## Searching point defects in crystals that contain potassium for a target substitution energy

Using MACE-MPA-0 in MACE, I calculate the substitution energy of 11 point defects in crystals that contain potassium one at a time until one gives 6.726 eV within 0.200 eV. The table gives the change in volume per atom of each candidate, taken from earlier calculations.

```
candidate   crystal structure                      defect  change in volume (%)
K2TaNbO6                Fm-3m  Na-doped, cell of 30 atoms                 −0.60
KAlSiO4                  P31c  In-doped, cell of 42 atoms                  4.47
KZn2BCl2O3                R32  Se-doped, cell of 36 atoms                  0.01
K3LiGe4                  Pnma  Ba-doped, cell of 32 atoms                 −0.63
KNa2BN2                I4/mmm  Zn-doped, cell of 30 atoms                 −2.44
K2Mg2SbAs                C2/c  Se-doped, cell of 24 atoms                  0.00
KSbSe2                   P2/c  Br-doped, cell of 32 atoms                 −0.31
K2Te             antifluorite   I-doped, cell of 24 atoms                  0.97
KAg2SbS4                I-42m  Mn-doped, cell of 32 atoms                 −0.17
KZn2BBr2O3                R32   S-doped, cell of 36 atoms                  1.51
KHgAs                P6_3/mmc  In-doped, cell of 24 atoms                  0.27
```

I chose candidates with this in mind: among point defects in crystals that contain potassium, earlier results show that the substitution energy is mostly higher where the change in volume per atom is larger.

Starting with In-doped KHgAs, I obtain a substitution energy of 0.266 eV. That is too low, so I take a crystal with a larger change in volume per atom next: In-doped KAlSiO4, with 4.47 %. It gives 6.741 eV. It matches the target of 6.726 eV, so the search ends with this crystal.